This report covers a search among 11 films with (11-20) faces for an ionisation energy of 4.9 eV within 0.1 eV. Each candidate is calculated separately with WC in GPAW 26.7.0. The geometries were taken from a previous relaxation with PBE.

Earlier calculations give the following values of band gap for the candidates.

```
candidate         crystal structure    film  band gap (eV)
ZnS(11-20)                 wurtzite   3.8 Å          3.289
CsRbH2(11-20)                  R-3m   4.4 Å          2.411
LiNbO3(11-20)                   R3c  10.4 Å          3.104
B2PN(11-20)                     R3m   8.7 Å          0.213
AlInBiSb(11-20)                 R3m   9.2 Å          0.635
Ga3AlN4(11-20)                 P3m1   4.8 Å          1.363
GaIn2SbP2(11-20)               P3m1   8.5 Å          0.898
In2PN(11-20)                   P3m1   3.9 Å          1.668
In2CS(11-20)                    R3m  11.5 Å          0.286
GaInAsN(11-20)                  R3m   3.8 Å          1.780
PbSb2O6(11-20)                P-31m  10.8 Å          2.180
```

In earlier results for films with (11-20) faces, band gaps and ionisation energies mostly moved in the same direction: a larger band gap, a higher ionisation energy. This trend guides the selection here.

Run 1: In2CS(11-20), 4.7 eV. Since the result is below target, AlInBiSb(11-20) is chosen for its larger band gap of 0.635 eV. It gives 4.6 eV. AlInBiSb(11-20) deviates from the expected trend: its value moved away from the target. Band gap alone does not determine the outcome. Continuing. Since the result is below target, GaIn2SbP2(11-20) is chosen for its larger band gap of 0.898 eV. It gives 4.9 eV. That matches the target of 4.9 eV, so this crystal is the one sought. The search is complete after three runs.